The aim was a density of 3.97 g/cm³ for CaTiO3 (cubic perovskite), within 0.01 g/cm³, by adjusting the pressure. All runs were LAK calculations in VASP. We can run at 0, 1.5, 3 and 6 GPa, but not at anything in between or beyond those.

I started at 0 GPa, which gave 3.85 g/cm³. Because pressure raises the density, a value that is too low tells you which side of the range to search. I therefore went to 3 GPa and got 3.91 g/cm³.

A linear estimate from the last two points puts the target at roughly 6.0 GPa, so the next run was at 6 GPa, the closest available setting, giving 3.97 g/cm³. That falls within the tolerance, so no further runs were needed.